**Screening crystals of space group Cmmm for their effective electron mass**

Which of 10 crystals of space group Cmmm has an effective electron mass of 0.365 mₑ, within 0.020 mₑ? To find out, the effective electron mass is calculated with PBEsol in Quantum ESPRESSO for one candidate at a time.

For each candidate, the band gap is already known from earlier calculations, and we list it below.

```
candidate	band gap (eV)
ZrTi2Pb3O9	2.07
Ba3Zr2HfO9	3.29
ScAsO4	0.73
ScAlIn2N4	1.06
SnTeO4	0.60
KAl2TlF8	4.98
TlBiCl4	1.51
TlBiI4	0.77
SiGe2PbO8	0.70
TlBiBr4	1.09
```

For crystals of space group Cmmm, earlier results indicate that the effective electron mass is mostly larger where the band gap is larger. The choice of candidates follows this trend. Starting with TlBiCl4, we obtain an effective electron mass of 0.498 mₑ. Since the value is too high, we choose SiGe2PbO8, which has a smaller band gap of 0.70 eV. The calculation yields 0.192 mₑ. If the value changed linearly with the band gap, the target would lie at about 1.16 eV. Of the candidates still open, TlBiBr4 (1.09 eV) is the closest, and it gives 0.373 mₑ. This value lies within the tolerance of the target, so this crystal is the one we were looking for.